At which strain along [110] under uniaxial stress does LiAg (CsCl type) attain a volume per atom of 15.10 Å³, to within 0.01 Å³? This was determined from PBEsol calculations performed with VASP. Calculations are available only at the following settings: -2, -1, 0, +1 and +2 %.

The first setting, 0 %, gives a value of 15.03 Å³. Because stretching a crystal usually gives it more volume, a value that is too low indicates on which side the target lies. The next run was therefore made at +2 % and yielded 15.13 Å³.

From a linear estimate based on the last two runs, the target should be reached near +1.4 %. The run at +1 %, the nearest available setting, gives 15.08 Å³. Between the neighbouring settings +1 % and +2 %, the computed values enclose the target of 15.10 Å³, yet both lie outside the tolerance. The best available result is therefore that of +1 %, 15.08 Å³. On linear interpolation, the target would be reached at approximately +1.4 %.